**Choosing the strain along [100] under uniaxial stress that gives MgZn7O8 (Cm) a target volume per atom**

The aim is to find the strain along [100] under uniaxial stress at which the volume per atom of MgZn7O8 (Cm) reaches 11.965 Å³ within 0.005 Å³. Each run uses PBEsol in VASP. Only the settings 0, +1, +2 and +3 % are available for calculation.

Starting at 0 %, the result is 11.858 Å³. The last result was too low. The relevant physical fact is that stretching a crystal usually gives it more volume. Accordingly, +1 % was chosen next. This run gave 11.895 Å³.

A straight line through the last two runs reaches the target at about +2.9 %. The nearest available setting is +3 %, which gives 11.965 Å³. The target is met within the tolerance. The search ends with this run.